# Going through crystals of space group R3 to hit a chosen elastic constant C13

Out of 9 crystals of space group R3, which one has an elastic constant C13 of 80 GPa, within 3 GPa? We calculate elastic constant C13 one candidate at a time with LDA in CP2K. The table below collects the mean nearest-neighbour distance of the candidates, as found in earlier calculations.

```
candidate  mean nearest-neighbour distance (Å)
Al3BiO6                                 1.9105
Cd2BiSbO6                               2.0933
Si3Ge3N8                                1.7503
YBiI6                                   2.9879
Ge7C                                    2.1556
Al2GaInO6                               1.8986
ScGaIn2O6                               2.0173
Al3GaO6                                 1.8571
CdBiO3                                  2.1770
```

Looking at earlier results for crystals of space group R3, we see that a larger mean nearest-neighbour distance usually comes with a lower elastic constant C13. That tells us where to look.

1. We start with Al3BiO6, and its elastic constant C13 comes out at 92 GPa.
2. Since the result is above the target, we pick ScGaIn2O6 with its larger mean nearest-neighbour distance of 2.0173 Å. That gives 131 GPa.
3. So ScGaIn2O6 took us further from the target, even though mean nearest-neighbour distance said otherwise. Mean nearest-neighbour distance is only a rough guide, and the search continues. Since the result is above the target, we pick Ge7C with its larger mean nearest-neighbour distance of 2.1556 Å. That gives 44 GPa.
4. Fitting a straight line through the last two results, we'd want a mean nearest-neighbour distance of roughly 2.0984 Å. Cd2BiSbO6 comes closest among the rest at 2.0933 Å. It gives 83 GPa.

That's within the tolerance of the target, so we have found our crystal.